### The pressure at which Na2ScBiSb (P4/nmm) reaches a given volume per atom

The question here is what pressure brings the volume per atom of Na2ScBiSb (P4/nmm) to 27.755 Å³, within 0.100 Å³. Runs with PET-OMAD-S in UPET 0.3.1 are used to find it. The settings covered by the runs are 0, 0.5, 1, 1.5 and 2 GPa. No other settings can be checked with this data.

The first setting tried is 0 GPa, and the result is 30.043 Å³. We know that pressure lowers the volume per atom. With the value so far too high, the next run is placed at 0.5 GPa. It gives 29.346 Å³. From a straight line through the last two points, the target lies at about 1.64 GPa. The run at 1.5 GPa, which is closest to that, gives 28.210 Å³. Drawing a straight line through the last two results puts the target near 1.90 GPa. The closest setting that can be used is 2 GPa, and it gives 27.752 Å³. That lies close enough to the target of 27.755 Å³, so no further runs are needed.

Below, the runs described in this section are gathered in one table, kept in the order in which they were made.

| pressure (GPa) | volume per atom (Å³) |
|---|---|
| 0 | 30.043 |
| 0.5 | 29.346 |
| 1.5 | 28.210 |
| 2 | 27.752 |